The question considered here is at which share of Sb replaced by Bi the volume per atom of TaFeSb (half-Heusler) reaches 17.79 Å³, to within 0.06 Å³. It is answered by calculations with r2SCAN in VASP. The available settings are restricted to 0, 25, 50, 75 and 100 %, and no intermediate values can be computed.

At 0 %, the starting point, the result is 17.26 Å³. The first run used a setting at one end of the available range, and its result was too low. Only settings on one side therefore remain, and the next run uses 25 %, which gives 17.53 Å³. A straight line through the last two runs reaches the target at about 49 %. The nearest available setting is 50 %, which gives 17.80 Å³. This result agrees with the target of 17.79 Å³ within the tolerance, and the search ends after three runs.